The aim is to find, among 15 crystals that contain tantalum, one whose density of states near the Fermi level equals 0.814 states/eV per atom within 0.040 states/eV per atom. Candidates are calculated one at a time with PBE, using FLEUR. The crystal structures had been relaxed with PBEsol before these calculations. Below, each candidate is listed with its known mean atomic mass.

| candidate | mean atomic mass (u) |
|---|---|
| TaAl2 (P6/mmm) | 78 |
| TaWC2 (Imm2) | 97 |
| TaNbCN (P3m1) | 75 |
| HfTaN2 (P4/mmm) | 97 |
| TaV2 (cubic Laves) | 94 |
| TaNbMo2 (Pmmm) | 116 |
| ZrTaSi4 (Amm2) | 64 |
| Ta2Nb2CN3 (C2/m) | 75 |
| TaAlC2 (P4/mmm) | 58 |
| TaVRu2 (P4/mmm) | 109 |
| TaNb2C3 (Immm) | 67 |
| TaGe (zinc blende) | 127 |
| Ta2W3C2N3 (P3m1) | 98 |
| TiTaRu2 (Pmma) | 108 |
| TaPtSi (half-Heusler) | 135 |

For crystals that contain tantalum, earlier results indicate that the density of states near the Fermi level is mostly higher where the mean atomic mass is higher. This trend guides the search.

The calculation begins with TaNbMo2 and yields 0.641 states/eV per atom. Since the result falls short of the target, the next candidate has a higher mean atomic mass. This is TaGe (127 u), which gives 0.807 states/eV per atom. This crystal is therefore the one sought, found after two runs.